At which strain along [010] under uniaxial stress does the volume per atom of TaW (Cmmm) reach 16.867 Å³, within 0.010 Å³? Calculations with EAM in LAMMPS 22 Jul 2025 answer this. Calculations are available only at the following settings: 0, +1, +2 and +3 %.

We begin at 0 % and obtain 16.765 Å³. The value so far is too low. Since stretching a crystal usually gives it more volume, the next setting lies on the side that corrects this, and it is +1 %. It gives 16.830 Å³. The last two runs, joined by a straight line, point to roughly +1.6 %. At +2 %, the nearest available setting, the result is 16.898 Å³. Here the search finds no suitable setting. The target of 16.867 Å³ falls between the results for +1 % and +2 %, yet both miss it by more than the tolerance. The best available choice is +2 %, with 16.898 Å³. Linear interpolation between the two results suggests the target would be met at about +1.5 %.